Setting the in-plane stress of AlGa3InSb5 (Imm2) through the biaxial strain in the (001) plane

The question here is at which biaxial strain in the (001) plane the in-plane stress of AlGa3InSb5 (Imm2) reaches -1.020 GPa, within 0.200 GPa. I answered it with PBE calculations in VASP. Keep in mind that we can run it at -2.4, -1.2, +1.2 and +2.4 %, and at no other setting.

The first setting tried was -2.4 %, and it gave -1.860 GPa. The value so far is too low. Since more stretching needs more tensile stress, the next setting belongs on the side that corrects this, so I tried +1.2 %, which gives 0.775 GPa. The linear estimate from the two latest runs is about -1.3 %. At -1.2 %, the nearest setting available, the result was -0.891 GPa. This result is close enough to -1.020 GPa, so no further runs are needed. The search took three runs in total.